The aim is to find, among 12 crystals that contain titanium, a crystal whose volume per atom is 11.59 Å³, to within 0.30 Å³. Candidates are calculated one after the other using PET-OMat-S in UPET. To guide the choice, the mean atomic mass is known for all candidates:

| candidate | mean atomic mass (u) |
|---|---|
| Ti2NiSi6 (I4/mmm) | 36 |
| ZrTi7N4 (Cm) | 40 |
| Ca2TiPbO6 (I4/m) | 43 |
| Mg2TiMnO6 (P4/mmm) | 25 |
| Ba2HfTiO6 (P4/mmm) | 60 |
| TiSe (Pnma) | 63 |
| Ti2SeS (Pmc2_1) | 52 |
| Ti3CN (R-3) | 34 |
| TiW2MoSi8 (Cmmm) | 61 |
| Ti2AlN (P6_3/mmc) | 34 |
| TiS2 (fluorite) | 37 |
| Zr2Ti5C3N4 (R3m) | 37 |

As a guide, earlier results show that crystals that contain titanium with a higher mean atomic mass mostly have a larger volume per atom. The search starts with Ti2NiSi6, which gives 15.29 Å³. That is too high, so the next candidate has a lower mean atomic mass: Mg2TiMnO6, with 25 u. It gives 10.87 Å³. Too low. Moving to a higher mean atomic mass, the next choice is Ti3CN (34 u), which yields 11.65 Å³. This crystal is within the tolerance, and the search is complete.